This section determines the biaxial strain in the (100) plane for which ZrHf3O8 (Pmm2) attains a density of 9.69 g/cm³, to within 0.02 g/cm³, using PBEsol calculations in VASP 6.6.1. It should be kept in mind that the runs are restricted to the settings -1.6, -0.8, 0, +0.8 and +1.6 %.

At 0 %, the first run gives a value of 9.61 g/cm³.

Stretching a crystal usually lowers its density, as is known from physics. With the current value too low, this fixes the side on which the next setting lies, and −0.8 % was therefore run. Its result was 9.70 g/cm³.

This is close enough to the target to end the search, which took two runs in total.

Between the runs, an interpolation places the exact value of 9.69 g/cm³ at about −0.711 %.